The task is to pick, from 12 indium vacancies, a crystal whose defect formation energy is 1.8 eV, within 0.1 eV. The defect formation energy is computed with PET-OMat-S in UPET 0.3.1, one candidate after another.

From earlier calculations, the outward shift of the neighbours of each candidate is already known:

| candidate | crystal structure | defect | mean outward shift of neighbours (Å) |
|---|---|---|---|
| Zn2InAgSe4 | Cm | In vacancy, cell of 31 atoms | −0.30 |
| In6SbAs2P3 | P-4m2 | In vacancy (site 3 of 3), cell of 23 atoms | −0.17 |
| AlInCu2Se4 | P-3m1 | In vacancy, cell of 31 atoms | 0.02 |
| Al2GaInO6 | R3 | In vacancy, cell of 39 atoms | 0.11 |
| AlInIr6 | P4/mmm | In vacancy, cell of 31 atoms | −0.13 |
| GaIn5Se6 | – | In vacancy (site 4 of 5), sheet, cell of 35 atoms | −0.66 |
| ScGaInAs3 | P3m1 | In vacancy, cell of 23 atoms | −0.13 |
| InAlN2 | P3m1 | In vacancy, cell of 35 atoms | 0.05 |
| Al3InN4 | P3m1 | In vacancy (site 2 of 2), cell of 47 atoms | 0.08 |
| Y2ScInN4 | R3m | In vacancy, cell of 31 atoms | 0.11 |
| Ga2InP3 | I-4m2 | In vacancy, cell of 29 atoms | −0.30 |
| GaIn2As3 | P3m1 | In vacancy (site 2 of 2), cell of 23 atoms | −0.26 |

To choose the next candidate, it helps that for indium vacancies a larger outward shift of the neighbours has mostly gone with a higher defect formation energy in earlier results. I started with the In vacancy in AlInIr6, whose defect formation energy comes out as 2.0 eV. Too high, so the next choice is the In vacancy in In6SbAs2P3, whose outward shift of the neighbours is smaller at −0.17 Å. The result is 3.3 eV. With the In vacancy in In6SbAs2P3 the value went the wrong way, contrary to the expected trend. The outward shift of the neighbours clearly does not determine everything. Since the result is too high, I moved to a crystal with a smaller outward shift of the neighbours, namely the In vacancy in Zn2InAgSe4 (−0.30 Å), which gives 2.8 eV. Since the result is too high, I moved to a crystal with a smaller outward shift of the neighbours, namely the In vacancy in GaIn5Se6 (−0.66 Å), which gives 1.8 eV. So this is the one, and the search ends after four runs.